The task is to find, among 13 crystals of space group Pmn2_1 that contain platinum, one with a Young's modulus of 135.4 GPa, within 6.0 GPa. Candidates are calculated one by one with PET-OMat-S in UPET 0.3.1. Each candidate has a known formation energy from earlier work. The values are these:

```
candidate   formation energy (eV/atom)
ZrTiPt2Si2                       -1.07
Al2NiPt                          -0.76
ZrPtSi2                          -0.71
GaPt2Sb                          -0.49
NiPtGe                           -0.30
TiAl2Pt                          -0.71
HfPtSi2                          -0.62
NiPt2Ge                          -0.20
PdPtSi2                          -0.61
PtIrSi2                          -0.73
Co2NiCuPt2                       -0.06
PtIrSiGe                         -0.56
Ti2NiPtSi2                       -0.91
```

In crystals of space group Pmn2_1 that contain platinum, the Young's modulus is mostly lower where the formation energy is higher. Earlier results show this, and we use it to choose. Start with GaPt2Sb. Result: 106.9 GPa. The result is below the target. So the next pick is HfPtSi2, with a lower formation energy of -0.62 eV/atom. It gives 135.4 GPa. That is close enough to 135.4 GPa. This crystal is the answer.